Screening of crystals that contain selenium for density

This memo describes a search among 15 crystals that contain selenium for one with a density of 3.33 g/cm³, within 0.20 g/cm³. Candidates are calculated one by one with PBE+D3(BJ) in GPAW 26.7.0.

Each candidate is listed below together with its known mean atomic mass.

```
candidate	mean atomic mass (u)
NbW2MoSe8 (P-6m2)	99
Si2Se3S (P1)	54
WMoSe6 (Pmma)	94
GaIn3Te2Se2 (Cm)	103
Mo4Te2SeS5 (Pm)	73
TaMoSe4 (Cm)	99
Al7GaTe4Se4 (R3m)	68
Ga2Au2TeSe3 (P3m1)	112
ScSb3Te5Se (Pm)	113
Al2GaIn9Te3Se9 (P31m)	94
TiWSe2S2 (P3m1)	76
NbMoTe2Se2 (P-6m2)	100
Zr2VTe3Se3 (P3m1)	95
NbVSe5 (Pm)	77
ZrHf2Se6 (P-31m)	102
```

Among crystals that contain selenium, a higher mean atomic mass has in earlier results mostly gone with a higher density. The choice of candidates is guided accordingly.

For WMoSe6, the first candidate, the calculated density is 4.89 g/cm³.

With the result too high, a candidate with a lower mean atomic mass is selected, namely TiWSe2S2 at 76 u. It yields 6.59 g/cm³.

The result for TiWSe2S2 moved away from the target, contrary to the rule of thumb. This indicates that the mean atomic mass is not the sole factor. The search continues. To lower the result, the next crystal has a lower mean atomic mass: Al7GaTe4Se4, at 68 u. Its calculation gives 4.12 g/cm³.

Since the result exceeds the target, the next candidate should have a lower mean atomic mass. This is Si2Se3S (54 u), which gives 3.44 g/cm³.

The crystal sought has thus been found after four runs.